## Identifying a crystal of specified density among crystals of four elements

Calculations with PBE, performed in VASP for one candidate at a time, are used to find which of 11 crystals of four elements has a density of 6.0 g/cm³ to within 0.2 g/cm³. For all candidates, the mean atomic mass is available in advance, as shown below.

| candidate | structure | mean atomic mass (u) |
|---|---|---|
| Al2GaP2N | Imm2 | 33.3 |
| Na2TaNbO6 | C2/c | 41.6 |
| Zn2Pb2Se3S | Pm | 101.8 |
| LiGe2BiO6 | P4/mmm | 45.7 |
| Ni2Pd2SiGe | P-6 | 71.8 |
| Li2AlAuN2 | Pmn2_1 | 44.3 |
| LaTi2NbO7 | Cmcm | 40.0 |
| TiRuPb2O6 | P4/mmm | 65.9 |
| TaFePb2O6 | Pmm2 | 74.7 |
| YScInN3 | Cmcm | 48.5 |
| PtRuSiGe | Pmn2_1 | 99.2 |

Earlier results for crystals of four elements show that those with a higher mean atomic mass mostly have a higher density. This guides the choice of candidates.

For PtRuSiGe, the first candidate, the density comes out as 10.9 g/cm³. As the result exceeds the target, the next candidate should have a lower mean atomic mass. YScInN3, at 48.5 u, is chosen and yields 6.1 g/cm³. This crystal therefore meets the target of 6.0 g/cm³, and the search concludes after two runs.